**Which strain along [0001] under uniaxial stress brings ScAl3O6 (R3) to the wanted volume per atom**

I searched for the strain along [0001] under uniaxial stress at which the volume per atom of ScAl3O6 (R3) is 9.66 Å³, give or take 0.01 Å³, using MACE-MPA-0 in MACE 0.3.16. For the setting itself, the options are limited to 0, +1.2, +2.4 and +3.6 %.

I started at 0 %, which gave 9.44 Å³. With the current value too low, and given that stretching a crystal usually gives it more volume, the sensible next step was +1.2 %. It produced 9.51 Å³. A linear estimate from the last two runs gives about +3.8 %. Running at +3.6 %, the nearest setting available, gave 9.66 Å³. With that, the target of 9.66 Å³ is met within the tolerance, and the search is done.